At which pressure does the mean nearest-neighbour distance of Ca2FeMoBi4 (P-4m2) reach 2.992 Å, within 0.003 Å? We answer this with calculations using PBE in VASP. For this question, the runs are limited to 0, 1.5, 3, 4.5 and 6 GPa. Other settings cannot be computed here.

The first run, at 0 GPa, gives 3.013 Å.

The value so far is too high. Since pressure usually brings the atoms closer together, the next run uses 1.5 GPa, and it gives 2.993 Å.

We have hit the target of 2.992 Å closely enough, so no more runs are needed. In total the search took two runs.